UPET calculations with PET-OMat-S guide the search. The target is a lattice parameter c of 12.3663 Å for GaInBi2O6 (P-6m2), within 0.0060 Å. We vary the pressure. We can run the calculation only at 0, 1.5, 3 and 4.5 GPa.

The first run, at 0 GPa, gives 12.4471 Å. Here pressure usually shortens the lattice parameters. Our result is too high, so 1.5 GPa is the sensible next step. It yields 12.4049 Å.

We draw a straight line through the last two results. It hits the target near 2.9 GPa. We run at 3 GPa, the closest setting, and get 12.3646 Å. This lies within the tolerance of the target, so the search ends.